We want to know the strain along a shortest lattice vector under uniaxial stress for which the minimum direct gap of WSeS (single layer) comes to 1.662 eV within 0.010 eV. Calculations with WC, carried out in FLEUR MaX-R8.1, will tell us. The crystal structures used here had been relaxed beforehand with r2SCAN. The set of possible settings is fixed: runs can be made at 0, +1, +2 and +4 %, but not at any other value.

We begin with a run at +4 %, which gives 1.444 eV. Run one took an extreme setting and fell short. Settings on one side are all that is left. Trying +2 % gives 1.550 eV. The linear estimate based on the last two runs is about -0.1 %. Since 0 % is the nearest setting we have, we run there and find 1.655 eV. Since the value now falls within the tolerance, no further runs are needed, and the search finishes after three runs.

Here are all the runs from this section, listed in the order they were carried out.

```
strain (%),minimum direct gap (eV)
4,1.444
2,1.550
0,1.655
```